The question is which share of Se replaced by S brings the Poisson's ratio of Zn4TeSe3 (Amm2) to 0.294, within 0.001. It is answered with PET-MAD-S 1.6 in UPET. The data set covers 0, 33.3, 66.7 and 100 % and no other settings.

At 0 %, the first run gives 0.285. At the end setting of the first run, the value was too low. So the search can only move one way. 33.3 % comes next, with a result of 0.290. By a straight line through the last two points, the target lies at about 60 %. Nearest setting: 66.7 %. Result: 0.294. That is within the tolerance. In total the search took three runs.